This search looks for the thickness of a film with (10-10) faces that brings the surface energy of Ta2NbN3 (P-62m) to 3.53 J/m², within 0.01 J/m², using PBEsol in VASP 6.6.1. Calculations are available at 4.5, 9, 13.5 and 18 Å and at no other settings.

First run at 13.5 Å gives 3.55 J/m². Too high, with no direction known from one run. Second run at 18 Å: 3.53 J/m². Target reached within the tolerance after two runs, so no further runs are needed.